Screening crystals of space group P2_1/c that contain oxygen for a target density

Which of 14 crystals of space group P2_1/c that contain oxygen has a density of 10.9 g/cm³, within 0.3 g/cm³? I calculate the density with PET-MAD-S 1.6 in UPET, one candidate at a time. The candidates and their known mean atomic mass are as follows.

\begin{tabular}{lr}
\hline
candidate & mean atomic mass (u) \\
\hline
La2Se2O & 90.35 \\
WO2 & 71.95 \\
Sb2O5 & 46.22 \\
ZrO2 & 41.07 \\
LiLa2TaO6 & 56.17 \\
TiO2 & 26.62 \\
La2MgTiO6 & 44.60 \\
SrCrO4 & 33.94 \\
Rb3CuO2 & 58.66 \\
Mg3P2O8 & 20.22 \\
LiNbO3 & 29.57 \\
HfO2 & 70.16 \\
TaNO & 70.32 \\
CrPbO4 & 53.87 \\
\hline
\end{tabular}

The choice follows what earlier results show for crystals of space group P2_1/c that contain oxygen, namely that the density tends to rise with the mean atomic mass.

I start with LiNbO3, which gives 4.1 g/cm³. Since this falls short, the next candidate should have a higher mean atomic mass. I choose WO2, at 71.95 u, and get 12.1 g/cm³. From the last two results, a linear estimate puts the target at a mean atomic mass of about 65.59 u. Among the remaining crystals, HfO2 is closest with 70.16 u. It gives 10.1 g/cm³. Too low, so I move to a higher mean atomic mass and pick TaNO (70.32 u). The result is 10.9 g/cm³. With this crystal the search is complete after four runs.